We want to find the pressure at which ZrTi4N5 (Immm) has a volume per atom of 9.77 Å³, within 0.01 Å³. To find it, we use calculations with AM05, carried out in SIESTA. Calculations are available only at the following settings: 0, 1.5, 3 and 6 GPa.

Our starting point is 0 GPa, which gives 9.87 Å³.

The value so far is too high. Since pressure lowers the volume per atom, the next setting should lie on the side this indicates, so we try 3 GPa. It gives 9.77 Å³. The result lies within the tolerance, so no further runs are needed.